# Selecting among crystals of space group Pm that contain sulfur by formation energy

Among 10 crystals of space group Pm that contain sulfur, the one with a formation energy of -0.74 eV/atom, within 0.02 eV/atom, was sought by calculating one candidate after another with PET-MAD-S 1.6+D3(BJ) in UPET 0.3.1.

Earlier calculations give the volume per atom of every candidate, and these values are collected in the following table.

```
candidate      volume per atom (Å³)
In4SeS3                        24.5
In8Te2Se3S3                    29.8
Bi4Sb4TeSe6S5                  27.3
Ga8Te3Se3S2                    25.9
Bi2Sb2Te5S                     32.3
Sb8Se5S7                       26.0
In8Te3Se3S2                    30.8
Mo4Te2SeS5                     20.0
Sb4Se3S3                       26.1
In4TeS3                        25.8
```

Earlier results for crystals of space group Pm that contain sulfur show that those with a larger volume per atom mostly have a higher formation energy, and this guided the choice of candidates.

1. The first calculation, for Bi2Sb2Te5S, gives a formation energy of -0.23 eV/atom.
2. Since the result lies above the target, the next candidate has a smaller volume per atom. It is In4SeS3, at 24.5 Å³, and it gives -0.73 eV/atom.

This is the crystal that was sought, and the search ends here.